The question considered here is at which shear strain between [1-100] and [0001] the minimum direct gap of Al4AsP3 (R3m) reaches 2.17 eV, to within 0.02 eV. It is answered by calculations with PBE in VASP. Only the settings 0, +2.25, +4.5 and +6.75 % are accessible to calculation.

The first run, at +4.5 %, gives 2.04 eV. Being too low, this value calls for a second run, since the direction of change cannot be inferred from one result. At 0 % the value is 2.25 eV. A linear estimate from the last two results places the target near +1.7 %. The run is therefore made at +2.25 %, the closest setting available, and yields 2.18 eV. It agrees with the target of 2.17 eV within the tolerance, which concludes the search.

All runs discussed in this entry are summarised in the table below, in chronological order.

```
strain (%)  minimum direct gap (eV)
4.5                            2.04
0                              2.25
2.25                           2.18
```